The question is which of 15 crystals of space group R3 has a band gap of 2.42 eV, within 0.20 eV. I calculate the band gap with r2SCAN in GPAW, one candidate at a time. I relaxed the crystal structures beforehand with PBE, a different method from the one behind these values.

Here is the known mean atomic mass of every candidate.

```
candidate  mean atomic mass (u)
LuSc2AlO6                    39
CaSc2HfO6                    40
TaNbAg2O6                    59
GaIn3S6                      61
Fe4Te3S5                     64
Zn2GePbO6                    51
NaLiNbPS6                    35
Mg2SiSnO6                    29
Sc3InO6                      35
Ga3InO6                      42
CaSc2TiO6                    27
Al3BiO6                      39
CaSc2ZrO6                    32
NiSbO3                       46
ScAl5N6                      22
```

I let earlier results for crystals of space group R3 guide the choice. In those, the band gap is mostly smaller where the mean atomic mass is higher.

LuSc2AlO6 goes first, at 4.97 eV.

The value is too high. Next is TaNbAg2O6, with a higher mean atomic mass of 59 u, and it gives 2.32 eV.

This meets the target 2.42 eV within the tolerance, and the search ends with this crystal.